Question: which strain along [001] under uniaxial stress gives Ge2Sb2Te5 (Cm) a density of 5.828 g/cm³, within 0.010 g/cm³? It is answered by runs with PET-MAD-S 1.6 in UPET. The setting must be one of -3, -1.5, 0, +1.5 and +3 %, as no other runs are possible.

The first run, at -3 %, gives 6.069 g/cm³. The value so far is too high. Since stretching a crystal usually lowers its density, the next setting is 0 %, which gives 5.948 g/cm³. Next comes +3 %, the available setting nearest to +3.0 %, where a straight line through the last two runs reaches the target. It gives 5.829 g/cm³. Here the result meets the target of 5.828 g/cm³ within the tolerance, and the search is finished.